Which of 12 crystals of space group R-3m has a maximum zone-centre phonon frequency without LO shift of 519 cm⁻¹, to within 20 cm⁻¹? I answer it with PET-OMat-S in UPET 0.3.1, one candidate after another.

The table below lists the volume per atom of each candidate from earlier calculations.

```json
[
  {"candidate": "ZnSnN2", "volume per atom (Å³)": 11.6},
  {"candidate": "LuOF", "volume per atom (Å³)": 12.4},
  {"candidate": "Sn5Te4Se", "volume per atom (Å³)": 31.8},
  {"candidate": "Mg4SnSe3S2", "volume per atom (Å³)": 21.1},
  {"candidate": "Li3PdOs3O8", "volume per atom (Å³)": 10.6},
  {"candidate": "Rh4SnAs", "volume per atom (Å³)": 17.2},
  {"candidate": "CaPbTe2", "volume per atom (Å³)": 34.4},
  {"candidate": "Mg6BiAs3", "volume per atom (Å³)": 25.6},
  {"candidate": "Al3Co", "volume per atom (Å³)": 14.4},
  {"candidate": "TaNbCN", "volume per atom (Å³)": 11.2},
  {"candidate": "GdYAs2", "volume per atom (Å³)": 25.2},
  {"candidate": "Y2ScGaN4", "volume per atom (Å³)": 12.7}
]
```

I let earlier results for crystals of space group R-3m guide the choice. In those, the maximum zone-centre phonon frequency without LO shift is mostly lower where the volume per atom is larger. First comes Sn5Te4Se. Its maximum zone-centre phonon frequency without LO shift is 146 cm⁻¹. Since the result lies below the target, I pick Al3Co, whose volume per atom is smaller at 14.4 Å³. It gives 370 cm⁻¹. Too low, so I move to a smaller volume per atom. Li3PdOs3O8 has 10.6 Å³ and comes out at 505 cm⁻¹. This meets the target 519 cm⁻¹ within the tolerance, and the search ends with this crystal.